The lattice parameter a of HgS (zinc blende) should come to 6.15 Å (tolerance 0.01 Å). The share of S replaced by Se is varied, and each setting is calculated with PBEsol in VASP. Runs can be done only at 0, 25, 50, 75 and 100 %.

Run 1, at 0 %, yields 5.89 Å. First run used the outermost setting, and the value was too low. That leaves settings on one side only. Next: 25 %, which gives 5.95 Å. Right direction, too short a step. The next run at 75 % gives 6.08 Å. Moving further in the same direction, to 100 %, gives 6.15 Å. Close enough to 6.15 Å. Stopped after four runs.